We ask which of 9 crystals that contain copper has a formation energy of -0.59 eV/atom, within 0.02 eV/atom. The formation energy is calculated with PET-MAD-S 1.6 in UPET 0.3.1, one candidate at a time. We start from the mean atomic mass of the candidates, which is known and listed here.

| candidate | structure | mean atomic mass (u) |
|---|---|---|
| AlCuAg2 | Pmm2 | 76.57 |
| InCuSe2 | R3m | 84.08 |
| Cu2Hg3Pt3 | P4mm | 164.26 |
| Cu2AgAuSn2 | I4mm | 111.56 |
| Cu3Pd | P4/mmm | 74.26 |
| Al2Cu2TeS3 | C2 | 50.60 |
| Cu2HgSiSe4 | I-4 | 83.96 |
| AlCuAg2 | Cm | 76.57 |
| CuInS2 | R3m | 60.62 |

Earlier results for crystals that contain copper show that those with a higher mean atomic mass mostly have a higher formation energy. This trend guides the choice among the candidates.

1. The search starts with Cu2HgSiSe4, whose formation energy is found to be -0.33 eV/atom.
2. This is too high, so a crystal with a lower mean atomic mass is chosen next: CuInS2, with a mean atomic mass of 60.62 u. It gives -0.58 eV/atom.

This crystal is therefore the one being looked for, and the search stops.